You wanted to know at which biaxial strain in the (0001) plane AlInO3 (P6_3/mmc) has a band gap of 2.195 eV, to within 0.010 eV. I ran PBEsol in FLEUR at several settings to find out. For the setting itself, the options are limited to -0.5, 0, +0.5 and +1 %.

The first run, at +1 %, gave 2.173 eV. After the first result came back too low at an end of the range, the search could only go one way. +0.5 % was next in line and returned 2.221 eV. Neither of the adjacent settings +0.5 % and +1 % gets within the tolerance, although 2.195 eV lies between what they give. The best of them is +1 %, with 2.173 eV. By linear interpolation the target would be reached at about +0.77 %, which is not one of the available settings.